# Selecting from crystals that contain aluminium by formation energy

Goal: among 13 crystals that contain aluminium, find one with a formation energy of -1.418 eV/atom within 0.050 eV/atom. Each candidate is calculated in turn with PET-OMAD-S using UPET.

For guidance, the known mean atomic mass of each candidate appears in the following table.

| candidate | mean atomic mass (u) |
|---|---|
| Al5As3P2 (Cm) | 42.16 |
| GaAlSb2 (I-42d) | 85.06 |
| TiNbAl2W2C2 (P3m1) | 73.30 |
| AlGaAsN (P1) | 46.41 |
| AlTlAsP (P3m1) | 84.31 |
| Al2In2SbAs3 (Amm2) | 78.77 |
| ScAl6GaN8 (P1) | 24.29 |
| Sc3AlBN5 (Cm) | 24.27 |
| Al3Ga2InN6 (P3m1) | 34.94 |
| AlPb3 (Cu3Au type) | 162.15 |
| AlPS4 (I-4) | 31.03 |
| AlGa7P8 (P3m1) | 47.68 |
| AlRh2W (P4/mmm) | 104.16 |

Earlier results for crystals that contain aluminium show that those with a higher mean atomic mass mostly have a higher formation energy. This guides the choice.

Starting with TiNbAl2W2C2 gives -0.415 eV/atom.

That is too high, so a crystal with a lower mean atomic mass is next: Sc3AlBN5, whose mean atomic mass is 24.27 u. It gives -1.433 eV/atom.

The search ends here, after two runs: this crystal meets the target, -1.418 eV/atom.